Among 12 crystals of space group P4/mmm, one with a volume per atom of 11.6 Å³, within 0.4 Å³, is sought. The volume per atom is calculated for one candidate at a time at the AM05 level with VASP 6.6.1. Known values of the mean atomic mass are given for all candidates in the following table.

| candidate | mean atomic mass (u) |
|---|---|
| TiIn2MoO6 | 46.9 |
| K2FeAuH6 | 33.7 |
| Cd2SeS | 84.0 |
| NaBiTe2 | 121.8 |
| NiCu | 61.1 |
| ZrInCN | 58.0 |
| LiZr2PO6 | 31.6 |
| AlRu2Ge | 75.4 |
| TiNbAl2Pt4 | 121.9 |
| CoPd | 82.7 |
| Mn2Ni5Pt | 74.8 |
| ZnNiPd2 | 84.2 |

Candidates are selected on the basis that, for crystals of space group P4/mmm, earlier results mostly link a higher mean atomic mass with a larger volume per atom.

A value of 12.8 Å³ is obtained for ZrInCN, the first candidate.

Since this result is too high, a crystal with a lower mean atomic mass is selected next: TiIn2MoO6, with 46.9 u, which gives 12.1 Å³.

Taking a straight line through the preceding two results, a mean atomic mass near 39.0 u is predicted. Among the remaining crystals, K2FeAuH6 (33.7 u) is nearest and yields 12.0 Å³.

This crystal is therefore the one sought, and the search was ended after three runs.